The question is at which share of Ca replaced by Mg the volume per atom of CaO (rock salt) reaches 11.80 Å³, within 0.20 Å³. This can be answered with calculations using PET-OMAD-S in UPET 0.3.1. The set of settings is fixed at 0, 25, 50, 75 and 100 %, and runs outside that set are not possible.

I started at 25 %, which gives 12.67 Å³. That is too high, and from one run alone it is not clear which way to go, so a second run is made at 0 %. It gives 13.54 Å³.

Drawing a straight line through the last two points puts the target near 50 %. I used 50 %, the closest available setting, and got 11.71 Å³. That is within tolerance of the target, so the search stops here.